The task is set for CsKH2F4 (I422). At which biaxial strain in the (001) plane does its minimum direct gap come to 8.555 eV, within 0.004 eV? Calculations with HSE06@PBE in GPAW are used to answer this. A separate method, r2SCAN, was used earlier to relax the structures. Available settings: -1.5, -0.75, 0, +0.75 and +1.5 %. No other settings can be run.

First, −0.75 % is tried. It gives 8.589 eV. Too high a value is obtained. One run does not show the direction. A second run is therefore made at 0 %, with 8.611 eV.

A straight line through the last two results points to about −1.91 %. The closest available setting, −1.5 %, gives 8.555 eV. With this, the tolerance is met after three runs. No further runs are made.